## Search among crystals of space group Pm-3n that contain gallium for a crystal with a set lattice parameter a

The question addressed is which of 9 crystals of space group Pm-3n that contain gallium has a lattice parameter a of 4.746 Å, within 0.020 Å. The lattice parameter a is calculated one candidate at a time with PBEsol in GPAW 26.7.0.

Each candidate is listed below with its mean atomic mass, which was known beforehand.

```
candidate	mean atomic mass (u)
Ta3Ga	153.1
V3Ga	55.6
GaMo3	89.4
Cr3Ga	56.4
VGa3	65.0
Ga3Au	101.5
Nb3Ga	87.1
GaW3	155.3
Mn3Ga	58.6
```

Among crystals of space group Pm-3n that contain gallium, a higher mean atomic mass has mostly been found together with a larger lattice parameter a in earlier results. The choice of the next candidate is guided by this. A first calculation was made for VGa3, giving 5.004 Å. That is too high, so the next candidate should have a lower mean atomic mass: V3Ga, with a mean atomic mass of 55.6 u. It gives 4.741 Å. This crystal is therefore taken to be the one sought, and the search is concluded after two runs.